At which biaxial strain in the (0001) plane does the density of CoCu2Ag2 (R3m) come to 9.30 g/cm³, within 0.01 g/cm³? The search answers this with EAM calculations in LAMMPS. Calculations are available only at 0, +0.5, +1 and +1.5 %.

A first calculation at +1.5 % yields 9.25 g/cm³. A result that is too low calls for a change of setting. The change is chosen because stretching a crystal usually lowers its density. +1 % is taken next. It yields 9.30 g/cm³. This is within the tolerance. The search ends here.